We sought, among 10 films with (0001) faces, a crystal with an ionisation energy of 7.24 eV, within 0.08 eV. The ionisation energy was calculated for one candidate at a time with PBE+D3(BJ) in CP2K. The atomic positions and cell parameters used were those obtained from a previous PBEsol relaxation.

The band gap of each candidate, as known from earlier calculations, is listed in the table below.

| candidate | crystal structure | film | band gap (eV) |
|---|---|---|---|
| SiO2(0001) | P3_221 | 5.5 Å | 3.511 |
| GaInO3(0001) | R-3 | 18.8 Å | 1.740 |
| Si3N4(0001) | P6_3/m | 7.3 Å | 1.948 |
| Ga3NO3(0001) | P6_3/m | 7.8 Å | 0.763 |
| In2S3(0001) | R-3c | 8.8 Å | 1.832 |
| Lu2O3(0001) | P-3m1 | 5.7 Å | 3.415 |
| Ga2O3(0001) | R-3c | 6.7 Å | 3.139 |
| GeSn(0001) | R-3m | 7.1 Å, H-capped | 0.236 |
| AlInTe3(0001) | R-3 | 19.5 Å | 0.189 |
| Al2O3(0001) | R-3c | 6.5 Å | 5.139 |

Among films with (0001) faces, a larger band gap has in earlier results mostly gone with a higher ionisation energy. The selection of candidates was guided accordingly.

Starting with GaInO3(0001), the calculated ionisation energy is 6.27 eV.

As the result falls short of the target, we turned to Ga2O3(0001), whose band gap is larger (3.139 eV). The calculated value is 7.28 eV.

Its value matches the target of 7.24 eV within the tolerance, so this is the crystal being looked for.